Finding the biaxial strain in the (0001) plane at which CuPt (R-3m) reaches a target c-axis Drude plasma energy

Calculations with r2SCAN in the unnamed plane-wave code were used to determine the biaxial strain in the (0001) plane at which CuPt (R-3m) attains a c-axis Drude plasma energy of 4.701 eV, within 0.020 eV. Only the settings 0, +1, +2 and +3 % are accessible in the present set of runs.

A first calculation at 0 % results in 5.086 eV. +2 % was tried next, because the first run, made at the end of the range of settings, gave a value that was too high and left candidates on one side only. It gave 4.706 eV. Since this result is within the tolerance, no further runs were needed. In total, the search took two runs.